### Picking a crystal by minimum direct gap from crystals of three elements

Target: a minimum direct gap of 2.4 eV (tolerance 0.1 eV) among 11 crystals of three elements. I run LMBJ in VASP on one candidate after another. The structures were relaxed beforehand with HSE06, not with the method used here. For all candidates the mean atomic mass is known beforehand, as listed here:

| candidate | mean atomic mass (u) |
|---|---|
| SrWO4 (I4_1/a) | 55.91 |
| SrSnO3 (I4/mcm) | 50.87 |
| SrSnO3 (Imma) | 50.87 |
| HfTiO4 (I4_1md) | 48.39 |
| KTaO3 (cubic perovskite) | 53.61 |
| PbTiO3 (P4mm) | 60.61 |
| AlCuS2 (I-42d) | 38.66 |
| AlAgTe2 (I-42d) | 97.51 |
| Ge4Te3Se (Pm) | 94.04 |
| SiGeO4 (I-4) | 27.45 |
| AlAgSe2 (I-42d) | 73.20 |

I go by a trend from earlier results for crystals of three elements: the ones with a higher mean atomic mass mostly have a smaller minimum direct gap. For HfTiO4, the first candidate, the minimum direct gap is 3.7 eV. Since the value is too high, I pick PbTiO3, whose mean atomic mass is higher at 60.61 u. Result: 3.7 eV. The result is too high. Next is AlAgSe2, with a mean atomic mass of 73.20 u, which is higher. It gives 2.4 eV. It matches 2.4 eV within the tolerance, so this is the crystal I wanted.